The question is at which share of P replaced by Sb the lattice parameter a of BP (wurtzite) reaches 3.5924 Å, within 0.0200 Å. It is answered by r2SCAN+D3(BJ) calculations in the unnamed code. No settings other than 0, 16.7, 66.7, 83.3 and 100 % are accessible for the runs.

A first run at 66.7 % gives 3.5053 Å. The result is too low, and the direction cannot be told from a single run. At 0 %, 3.1776 Å is then found. Linear estimation from the last two runs points to about 84 %, so 83.3 % is used as the nearest setting. This yields 3.5927 Å. The result lies close enough to the target, and no further runs are needed. In total, three runs were made.